Using VASP with r2SCAN+D4, we look for the biaxial strain in the (0001) plane at which the band gap of GaSe (R3m) comes to 1.399 eV, to within 0.040 eV. Structures used here were relaxed beforehand with PBE+D3(BJ). At settings other than -2, -1, 0, +1 and +2 %, no runs can be done.

First run: 0 %, giving 1.231 eV. Since the value is too low and a single run cannot tell the direction, -2 % is tried next, giving 1.489 eV. Following a straight line through the last two runs leads to about -1.3 %. At -1 %, nearest to that, the result is 1.393 eV. This falls within the tolerance, so the search for 1.399 eV ends with three runs.